## Choosing the share of Sb replaced by As that gives AlGa5Sb6 (C222) a wanted volume per atom

This search concerns AlGa5Sb6 (C222) and its volume per atom. The target is 23.262 Å³, with a tolerance of 0.200 Å³. The setting to vary is the share of Sb replaced by As, and the runs use r2SCAN in VASP. We can run calculations at the following settings only: 0, 33.3, 66.7, 83.3 and 100 %.

We begin with a run at 100 %. This gives 22.770 Å³.

The first run was made at a setting at one end of the range, and its value was too low, so only settings on one side remain. The next run therefore uses 83.3 %, which gives 23.736 Å³.

No available setting meets the target. The results for 83.3 % and 100 % lie on either side of 23.262 Å³. Both miss the tolerance. The closest is 83.3 %, which gives 23.736 Å³. Straight-line interpolation puts the target at about 91 %.